Finding a crystal with a set transverse speed of sound among crystals that contain germanium

Candidates: 13 crystals that contain germanium. Wanted: a transverse speed of sound of 1.42 km/s, allowing 0.10 km/s. Each is calculated in turn with SevenNet-0 in SevenNet. The candidates and their mean nearest-neighbour distances, known from earlier runs:

\begin{tabular}{lr}
\hline
candidate & mean nearest-neighbour distance (Å) \\
\hline
LiAlSiGeO6 (C2) & 1.736 \\
Co5Ni3Si3Ge5 (Pm) & 2.338 \\
Si3Ge2SnN8 (C2) & 1.782 \\
Na8GeSnO6 (P1) & 2.146 \\
HfWSiGeO8 (Imm2) & 1.873 \\
MgGeN2 (I-42d) & 1.942 \\
Ir3Ge (I4/mcm) & 2.545 \\
Ge9Pb (R3m) & 2.516 \\
Mg2SiGeN4 (Pc) & 1.870 \\
Fe2SiGe (P2\_1) & 2.332 \\
SiGe2SnO8 (P1) & 1.724 \\
Mg2Zn2SiGeO8 (Imm2) & 1.837 \\
PtIrSiGe (Pm) & 2.456 \\
\hline
\end{tabular}

For crystals that contain germanium, a larger mean nearest-neighbour distance has mostly gone with a lower transverse speed of sound in earlier results. This guides the choice here.

1. Started with Na8GeSnO6. Its transverse speed of sound comes out at 2.39 km/s.
2. Result above target. Next candidate PtIrSiGe, whose mean nearest-neighbour distance of 2.456 Å is larger. It gives 1.47 km/s.

Match found: this is the crystal that was looked for. Search closed.